Search among crystals of three elements for a wanted mean nearest-neighbour distance

The question was which of 10 crystals of three elements would give a mean nearest-neighbour distance of 2.68 Å, with a tolerance of 0.04 Å. Candidates were calculated one after the other with r2SCAN+rVV10 in VASP. The mean atomic mass of each candidate was already known and is listed below.

```json
[
  {"candidate": "Al2GaSb3 (Imm2)", "mean atomic mass (u)": 81.5},
  {"candidate": "RbOs2C6 (Fd-3m)", "mean atomic mass (u)": 59.8},
  {"candidate": "Na8SO3 (Pm-3m)", "mean atomic mass (u)": 22.0},
  {"candidate": "La3InN (Pm-3m)", "mean atomic mass (u)": 109.1},
  {"candidate": "CdSiN2 (R3m)", "mean atomic mass (u)": 42.1},
  {"candidate": "InTeCl (P6_3mc)", "mean atomic mass (u)": 92.6},
  {"candidate": "LiPd2Sn (Heusler)", "mean atomic mass (u)": 84.6},
  {"candidate": "BiFeO3 (P4mm)", "mean atomic mass (u)": 62.6},
  {"candidate": "Li3TaO4 (I-43m)", "mean atomic mass (u)": 33.2},
  {"candidate": "CaH2O2 (P-3m1)", "mean atomic mass (u)": 14.8}
]
```

Among crystals of three elements, earlier results indicated that the mean nearest-neighbour distance was mostly larger where the mean atomic mass was higher. The search was guided by this.

The first candidate was RbOs2C6, whose mean nearest-neighbour distance came out at 2.19 Å. Because the last result was too low, InTeCl, with a higher mean atomic mass of 92.6 u, was calculated next and gave 2.84 Å. A linear estimate from the last two results placed the target near a mean atomic mass of 84.5 u. The closest remaining candidate was LiPd2Sn (84.6 u), which gave 2.71 Å. This crystal met the requirement, and no further candidates were checked.